Tuning the volume per atom of Bi (R-3m) by means of the biaxial strain in the (0001) plane

For Bi (R-3m), we look for the biaxial strain in the (0001) plane giving a volume per atom of 34.118 Å³, accepting results within 0.030 Å³. The calculations use PBEsol in GPAW. The workflow supports runs at the following settings only: -0.75, 0, +0.75 and +1.5 %.

At +1.5 %, the initial run yields 34.775 Å³. Because stretching a crystal usually gives it more volume and the current value is too high, the workflow selects 0 % as the next setting. It returns 34.349 Å³. A linear estimate from the last two results puts the target at roughly -0.81 %, so the next run is at -0.75 %. It gives 34.132 Å³. As this falls within the tolerance, the search is complete after three runs.